Target for YNi (Pnma): a mean nearest-neighbour distance of 2.6972 Å, within 0.0010 Å. I change the shear strain between [010] and [001] and calculate each setting with SevenNet-0 in SevenNet. I can only run the calculations at 0, +1.12, +2.25 and +3.38 %.

Run 1 at +2.25 %: 2.6899 Å. Below target. One run is not enough to choose a direction, so next is +1.12 %, giving 2.6975 Å. Good enough: the result is within tolerance, and I made two runs in total.